The task is to find the biaxial strain in the (010) plane at which TaMo3Se8 (Imm2) has a strain normal to the plane of -0.45 %, to within 0.04 %. I use PBE+D3(BJ) in VASP 6.6.1 for the runs. Runs are possible at -1, -0.5, +0.5 and +1 %, and at no settings outside this list.

The run at -0.5 % comes first and gives 0.21 %.

The value so far is too high. Since a crystal that is stretched in a plane usually gets thinner across it, I moved to +1 %, which gave -0.42 %. That is within the tolerance, so the search stops here.